# Tuning the transverse strain of V6SiGe (Pm-3) by strain along [001] under uniaxial stress

The aim is to find the strain along [001] under uniaxial stress that brings the transverse strain of V6SiGe (Pm-3) to 0.416 %, to within 0.090 %. Each run is a calculation with SevenNet-l3i5 in SevenNet. Calculations are available only at -2.4, -1.2, +1.2 and +2.4 %.

A first run at -2.4 % yields 0.967 %.

The value found up to this point is too high. A crystal that is stretched in one direction usually shrinks across it, so the search moves to +1.2 %, where the result is -0.438 %.

The last two runs, joined by a straight line, point to about -1.0 %. The nearest setting on offer is -1.2 %. It gives 0.470 %.

The target is reached within the tolerance, and the search finishes here.

The runs are listed here in the order in which they were made.

```
strain (%),transverse strain (%)
-2.4,0.967
1.2,-0.438
-1.2,0.470
```